We seek the share of Ge replaced by Si at which the lattice parameter a of GeS2 (P4_2/nmc) equals 3.506 Å to within 0.007 Å. The calculations use rVV10 as implemented in the unnamed plane-wave code. Runs are limited to 0, 25, 50, 75 and 100 %, and no intermediate settings are available.

The first run, at 100 %, gives 3.398 Å.

A value that is too low at the outermost setting leaves only one direction for the search. The next run therefore used 75 %, and the value obtained was 3.432 Å.

A linear estimate from the last two results places the target near 21 %. We therefore run at 25 %, the closest available setting, and obtain 3.502 Å.

The result is within the tolerance of the target value, so no further runs are needed.